Target: a volume per atom of 17.195 Å³ for SiO2 (Fd-3m), within 0.020 Å³. Variable: biaxial strain in the (111) plane. Method: PBEsol in the unnamed code. Runs are available only at -1, -0.5, 0, +0.5 and +1 %.

The first run, at 0 %, gives 17.090 Å³. Current result: too low. Because stretching a crystal usually gives it more volume, the search moves to +0.5 %. Result: 17.197 Å³.

The target is 17.195 Å³, and this result is within tolerance. The search ends after two runs. Exactly 17.195 Å³ corresponds, by interpolation, to about +0.491 %.